Runs with PET-OMAD-S in UPET 0.3.1 are used to find the pressure at which the lattice parameter a of Li6BrF5 (P2/m) equals 5.6371 Å within 0.0200 Å. Calculations are available only at the following settings: 0, 2, 4 and 6 GPa.

At 4 GPa, the result is 5.7464 Å. So far the result is too high. It is known that pressure usually shortens the lattice parameters. The search therefore continues with 6 GPa and obtains 5.6251 Å. The result is close enough to the target of 5.6371 Å, and the search stops here. Interpolating between the runs puts the exact value of 5.6371 Å at about 5.80 GPa.